**Screening crystals that contain carbon for a target Young's modulus**

Task: find which of 9 crystals that contain carbon has a Young's modulus of 388 GPa, within 10 GPa. Young's modulus is calculated one candidate at a time with PBEsol in the unnamed code.

Earlier calculations give the formation energy for each candidate:

```
candidate  structure  formation energy (eV/atom)
Nb3CN2          Amm2                     -0.9683
Zr4C3O          Cmmm                     -1.4570
Si4PbC5        I-4m2                      0.1792
TaC        rock salt                     -0.6877
LuYB4C4         P4/m                     -0.4691
YTaC2           R-3m                     -0.5748
Si5SnC6           Pm                     -0.0300
CaB3C3           R3m                      0.0372
Al2TeC           R3m                      0.0677
```

In earlier results for crystals that contain carbon, the formation energy and the Young's modulus mostly move in opposite directions. A candidate with a higher formation energy is therefore expected to have a lower Young's modulus.

The first candidate is CaB3C3, with a Young's modulus of 75 GPa. To raise the value, Nb3CN2 (formation energy -0.9683 eV/atom, so lower) is tried: 409 GPa. The result is above target. Next is YTaC2, with a higher formation energy of -0.5748 eV/atom, giving 392 GPa. The target is met within the tolerance, and this crystal ends the search.